## Matching a set longitudinal speed of sound within crystals of two elements

Candidates: 13 crystals of two elements. Target: a longitudinal speed of sound of 3.38 km/s, within 0.10 km/s. Method r2SCAN, code VASP 6.6.1, one candidate per run. The table lists the volume per atom of every candidate, taken from earlier calculations.

```
candidate	volume per atom (Å³)
WSi2 (I4/mmm)	13.429
HfCo (CsCl type)	15.808
GeS2 (P3_121)	23.296
PdO (P4_2/mmc)	12.537
MgB2 (P6/mmm)	9.510
CoNi (P4/mmm)	10.621
HfN (rock salt)	11.478
La3Sn (Cu3Au type)	32.139
PtSb (NiAs type)	20.877
PtTe2 (Pa-3)	24.527
VMo3 (Fm-3m)	15.049
CdSe (rock salt)	23.079
V2Ga (I4/mmm)	13.722
```

For crystals of two elements, previous results link a larger volume per atom to a lower longitudinal speed of sound in most cases, which informs the next choice.

Run 1 is HfN. Its longitudinal speed of sound is 6.09 km/s. The result exceeds the target. Next is a crystal with a larger volume per atom, PtSb (20.877 Å³), which gives 3.82 km/s. Joining the last two results by a straight line, the target corresponds to a volume per atom near 22.699 Å³. Next is CdSe, at 23.079 Å³, giving 4.07 km/s. The result for CdSe moved away from the target, against the rule of thumb. Volume per atom alone does not decide the outcome. The search continues. To bring the value down, PtTe2 is taken next, with a larger volume per atom of 24.527 Å³. It gives 3.69 km/s. The value is above the target, so La3Sn comes next. Its volume per atom, 32.139 Å³, is larger, and its result is 3.34 km/s. This is the crystal that was looked for, after five runs.